## Finding the strain along [0001] under uniaxial stress that gives Si6SnC7 (R3m) a target transverse strain

We search for the strain along [0001] under uniaxial stress at which the transverse strain of Si6SnC7 (R3m) reaches 0.154 % within 0.030 %, computing each run with PET-MAD-S 1.6+D3(BJ) in UPET 0.3.1. The setup permits runs at -2.4, -1.2, +1.2 and +2.4 %. No intermediate or further settings enter the calculation.

The first run, at +2.4 %, gives -0.259 %.

The current value is too low. Since a crystal that is stretched in one direction usually shrinks across it, the search moves to -1.2 %, which gives 0.146 %. With this result inside the tolerance around the target of 0.154 %, the search concludes after two runs.